### A search over crystals of space group Cm for a chosen value of volume per atom

Among 12 crystals of space group Cm, we look for one with a volume per atom of 20.42 Å³, within 0.30 Å³. The volume per atom is calculated with PBEsol in GPAW for one candidate after another. Each candidate's mean atomic mass is already available. The table below collects these values.

```
candidate,mean atomic mass (u)
HgPb4SeS4,124
Si5Ge6Pb,65
Zn3HgTeS3,78
Zn2Cd2SnTe5,111
Al2Ga2Se3S3,53
Si3Ge2Sn,58
Mg2Sn2Te3Se3,91
Zn4Te3S,85
Si3Ge,39
Al5Sb4As,70
WMo4As4P,90
In2BiSbSe2S2,98
```

For crystals of space group Cm, earlier results suggest that mean atomic mass and volume per atom mostly rise together. A candidate with a higher mean atomic mass is therefore likely to have a larger volume per atom, and we choose accordingly.

First we calculate In2BiSbSe2S2 and find 25.26 Å³.

Since we are above the target, we choose a crystal with a lower mean atomic mass. Si5Ge6Pb, at 65 u, gives 22.78 Å³.

This is too high, so we turn to a crystal with a lower mean atomic mass: Al2Ga2Se3S3, whose mean atomic mass is 53 u. It gives 20.36 Å³.

This is the crystal we were looking for, and the search ends here after three runs.